With PBEsol in VASP, the bulk modulus of 8 crystals that contain vanadium is calculated in turn to find one within 5.0 GPa of 300.8 GPa.

The volume per atom of the candidates, taken from earlier calculations, is listed below.

```json
[
  {"candidate": "VCoSi", "structure": "half-Heusler", "volume per atom (Å³)": 12.857},
  {"candidate": "VC", "structure": "rock salt", "volume per atom (Å³)": 8.738},
  {"candidate": "V3As", "structure": "Pm-3n", "volume per atom (Å³)": 12.779},
  {"candidate": "HfV2B6", "structure": "R-3m", "volume per atom (Å³)": 8.444},
  {"candidate": "V3W", "structure": "Fm-3m", "volume per atom (Å³)": 13.622},
  {"candidate": "VWN2", "structure": "Pmm2", "volume per atom (Å³)": 9.275},
  {"candidate": "Nb2VCN2", "structure": "Amm2", "volume per atom (Å³)": 10.098},
  {"candidate": "V3Cr", "structure": "Fm-3m", "volume per atom (Å³)": 12.405}
]
```

In earlier results for crystals that contain vanadium, volume per atom and bulk modulus mostly move in opposite directions, a larger volume per atom coming with lower values of bulk modulus. The next candidate is chosen accordingly. The search starts with V3As: 212.9 GPa. That is too low, so a crystal with a smaller volume per atom comes next: VWN2, with 9.275 Å³. It gives 378.3 GPa. This is more than the target, which points toward a larger volume per atom. V3Cr, with 12.405 Å³, gives 217.1 GPa. The value is too low, so Nb2VCN2 is tried next for its smaller volume per atom of 10.098 Å³. It gives 317.9 GPa. After four runs, the search ends without a match. The volume per atom sought lies between 10.098 Å³ and 12.405 Å³, and none of the remaining candidates has a value there. The nearest was Nb2VCN2's, at 317.9 GPa.